Among 10 films that contain mercury, a crystal with a band gap of 0.673 eV, within 0.050 eV, was sought. The band gap was calculated for one candidate at a time with PBE in VASP 6.6.1. The table below lists the mean nearest-neighbour distance of each candidate as known from earlier calculations.

```
candidate,crystal structure,film,mean nearest-neighbour distance (Å)
Zn4HgTeSe4(100),Imm2,4.2 Å,2.45
Zn3HgS4(010),Cm,7.9 Å,2.33
ZnHgTeSe(11-20),R3m,4.4 Å,2.54
CdHg4Te5(100),I-4m2,4.7 Å,2.79
Cd3Hg3Te2Se4(11-20),–,"7 Å, Se at the surface",2.72
Zn2Hg3Te4Se(010),Cm,4.5 Å,2.61
Mg2ZnHgTe4(11-20),R3m,4.6 Å,2.70
Cd2HgSeS2(11-20),P3m1,8.5 Å,2.53
HgPtPb4(100),I422,11.3 Å,2.95
ZnHgTeS(11-20),R3m,4.3 Å,2.42
```

Among films that contain mercury, a larger mean nearest-neighbour distance has mostly gone with a smaller band gap in earlier results, and the selection was made accordingly.

Starting with ZnHgTeSe(11-20), the band gap comes out as 1.722 eV. To lower the result, a candidate with a larger mean nearest-neighbour distance was selected: CdHg4Te5(100), with 2.79 Å. It gives 1.292 eV. The value lies above the target. HgPtPb4(100), whose mean nearest-neighbour distance is larger at 2.95 Å, was calculated next and gives 0.000 eV. The search ended without a match. From the results obtained and the selection rule, the target crystal is expected to have a mean nearest-neighbour distance between 2.79 Å and 2.95 Å, but none of the untried candidates falls in this interval. The closest value was obtained for CdHg4Te5(100), at 1.292 eV.